Calculations with MACE-MPA-0+D3(BJ) in MACE are used to find the strain along [010] under uniaxial stress at which WMo2S6 (Cm) has a uniaxial stress of 3.747 GPa, within 0.400 GPa. The available settings are limited to -1.5, -0.75, +0.75 and +1.5 %.

At +0.75 %, a value of 2.023 GPa is obtained in the first run. Because more stretching needs more tensile stress, and the value so far is too low, the search was moved to +1.5 %. A value of 3.927 GPa was found. This lies within the tolerance of the target, and the search is stopped here.